# Exercise: screening films with (100) faces for a target ionisation energy

The task is to find, among 11 films with (100) faces, a crystal with an ionisation energy of 5.709 eV, within 0.100 eV. The ionisation energy is computed for one candidate after another, using r2SCAN+rVV10 in VASP 6.6.1. Before these calculations, all structures had been relaxed with PBEsol. Before starting, we collect the band gap of each candidate. These results come from earlier calculations and appear in the table below.

```
candidate       crystal structure    film  band gap (eV)
YAgTe2(100)               P-42_1m  17.3 Å          0.921
BaZnAsF(100)               P4/nmm   8.4 Å          1.343
SnO2(100)                  rutile  11.9 Å          2.019
Pb4TeSe2S(100)             I4/mmm  15.4 Å          0.542
TiO2(100)                    C2/m  11.7 Å          3.250
YbH2(100)                    Pnma  11.3 Å          3.498
SnPb4Se5(100)              I4/mmm   8.6 Å          0.969
Al5As3P2(100)               I-4m2   7.9 Å          1.448
AlBN2(100)                 Pmn2_1  12.7 Å          3.157
MgZn4S5(100)                  I-4  12.8 Å          2.090
SnSiO4(100)               P-42_1m   8.9 Å          2.519
```

Earlier results for films with (100) faces show a trend. Those with a larger band gap mostly have a higher ionisation energy. We use this to guide the choice.

1. The first candidate is BaZnAsF(100). Its ionisation energy comes out as 3.764 eV.
2. The last result lies below the target. We pick AlBN2(100), since its band gap of 3.157 eV is larger. Its result is 5.171 eV.
3. That value is too low. A larger band gap should help, so we try YbH2(100) (3.498 eV). The result is 5.763 eV.

That is close enough to 5.709 eV. This crystal is our answer.